Which pressure gives WMo3Se2S6 (Imm2) an effective hole mass of 0.81 mₑ, within 0.01 mₑ? Runs with rev-vdW-DF2 in VASP settle this. The runs are restricted to 0, 0.5, 1 and 2 GPa, and no other settings are available.

We start at 2 GPa and obtain 0.73 mₑ. Since the first run was already at an end of the range and came out too low, all remaining settings lie on one side. 1 GPa is next and gives 0.77 mₑ. Linearly, the target would lie at about 0.00 GPa. The closest setting available is 0 GPa. It gives 0.82 mₑ. The result agrees with the target of 0.81 mₑ within the tolerance, so no further runs are needed.